We want to find the share of Zr replaced by Si that brings the formation energy of La4Zr3O12 (R-3) to -3.3392 eV/atom, within 0.0200 eV/atom. The formation energy is calculated with PBEsol, using VASP. Only the settings 0, 33.3, 66.7 and 100 % can be used for the calculations.

The search begins at 0 %. The result is -3.5709 eV/atom. The starting setting sat at the edge of what is available, and the value it produced is too low. That leaves only settings on one side. Running 66.7 % next gives -3.3373 eV/atom. This meets the tolerance, and no further runs are needed.